### On the pressure required for a given minimum direct gap in BaSe (rock salt)

At which pressure does the minimum direct gap of BaSe (rock salt) reach 2.91 eV, within 0.01 eV? This was determined by HSE06@PBE calculations in GPAW. The geometries were taken from an earlier relaxation performed with PBEsol. Results can be obtained at 0, 0.5, 1 and 1.5 GPa, but not at intermediate or further settings.

The value obtained at 0 GPa, the starting point, is 2.94 eV. The value from the first run, taken at an end of the range, was too high. Since the search cannot go further in that direction, it proceeds to 1 GPa, where the value is 2.88 eV. A straight line through the last two runs reaches the target at about 0.50 GPa. The nearest available setting, 0.5 GPa, gives 2.91 eV. As this lies within the tolerance around the target value, 2.91 eV, the search stops here after three runs.